At which biaxial strain in the (0001) plane does the in-plane stress of KLiTa2O6 (R3) reach -3.6 GPa, within 0.5 GPa? CHGNet 0.3.0 calculations in the chgnet package are used to find out. Runs are available only at -2.4, -1.2, +1.2 and +2.4 %.

We begin at +2.4 % and obtain 5.9 GPa. The result so far is too high. Since more stretching needs more tensile stress, the next run uses +1.2 %, which gives 2.9 GPa. From the last two runs, a straight line places the target at roughly -1.4 %, so the nearest available setting, -1.2 %, is run next and gives -2.0 GPa. A straight line through the last two runs reaches the target at about -2.0 %. The nearest available setting, -2.4 %, gives -3.6 GPa. This is within the tolerance, and the search ends.